Among 10 crystals that contain gallium, find one with a mean nearest-neighbour distance of 2.571 Å to within 0.030 Å. Each candidate needs its own vdW-DF-cx calculation in VASP 6.6.1. We start from the mean atomic mass, which is known for all candidates:

| candidate | mean atomic mass (u) |
|---|---|
| GaInTe2 (P6_3mc) | 109.94 |
| ScGaN2 (P3m1) | 35.67 |
| GaSb (zinc blende) | 95.74 |
| GaAlN2 (P3m1) | 31.18 |
| AlGaCo2 (P4/mmm) | 53.64 |
| AlGaBP3 (P3m1) | 33.41 |
| GaInS2 (P6_3mc) | 62.17 |
| AlGa2InSe4 (P3m1) | 74.64 |
| GaInSe2 (P6_3mc) | 85.62 |
| AlGaInSb2P (C222_1) | 81.00 |

In crystals that contain gallium, mean atomic mass and mean nearest-neighbour distance mostly move together. Those with a higher mean atomic mass tend to have a larger mean nearest-neighbour distance. We choose with this in mind.

Our first choice is AlGaCo2. The calculation gives 2.454 Å.

This is below the target. Next comes AlGa2InSe4, whose mean atomic mass is higher: 74.64 u. It gives 2.512 Å.

A straight line through the last two results puts the target at a mean atomic mass of about 96.00 u. Of the candidates left, GaSb comes nearest, at 95.74 u, and it gave 2.655 Å.

The last two results, joined by a straight line, point to a mean atomic mass of roughly 83.35 u. Next: GaInSe2 (85.62 u), result 2.566 Å.

GaInSe2 gives 2.566 Å, which meets the target of 2.571 Å. That took four runs.